**Candidates among crystals of space group R3m with a prescribed maximum zone-centre phonon frequency without LO shift**

Among 12 crystals of space group R3m, one with a maximum zone-centre phonon frequency without LO shift of 560.6 cm⁻¹, within 20.0 cm⁻¹, was searched for by calculating candidates one by one with PBEsol in VASP 6.6.1.

The volume per atom of each candidate, known from earlier calculations, is listed in the following table.

```
candidate   volume per atom (Å³)
WMoN                      11.860
ZnCd4Te4Se                31.707
Mg2PCl                    24.804
AlGa3SbP3                 22.151
GaInSbN                   21.436
CsS3Cl                    38.997
Sc2AlGaN4                 10.040
BaHfN2                    19.368
Ga4AsP3                   20.701
In5As2P3                  26.503
ZnCdTe2                   31.009
ZnHgO2                    14.247
```

Among crystals of space group R3m, a larger volume per atom has mostly gone with a lower maximum zone-centre phonon frequency without LO shift in earlier results. The search was guided by this relation.

The first candidate, ZnCdTe2, gives a maximum zone-centre phonon frequency without LO shift of 176.4 cm⁻¹.

The result falls short of the target. Moving to a smaller volume per atom, we calculated ZnHgO2 (14.247 Å³) and obtained 560.0 cm⁻¹.

This crystal is therefore the one sought, and the search ended after two runs.